The band gap of ZnTe (P6_422) depends on the pressure. Which pressure gives 0.977 eV, within 0.020 eV? GLLB-SC calculations in GPAW 26.7.0 are used to find out. The calculations use structures relaxed beforehand with HSE06. Runs are available only at 0, 2, 4, 6 and 8 GPa.

Starting at 0 GPa gives 0.736 eV.
The first run used the setting at the end of the range, and its value was too low. Only settings on one side remain. The next run uses 2 GPa and gives 0.975 eV.
That is close enough to 0.977 eV. Search done after two runs.